# Search over biaxial strain in the (10-10) plane for a target volume per atom of GaInSbAs (R3m)

I wanted to know at which biaxial strain in the (10-10) plane the volume per atom of GaInSbAs (R3m) reaches 30.16 Å³, within 0.05 Å³. I answered this with calculations using MACE-MPA-0 in MACE. Calculations are possible at 0, +1, +2 and +3 % only, and at no other setting.

A first calculation at +2 % gives 30.88 Å³. So far the value is too high. Since stretching a crystal usually gives it more volume, I moved to 0 %, which gives 30.18 Å³. I accepted this value, since it lies within the tolerance, and made no further runs.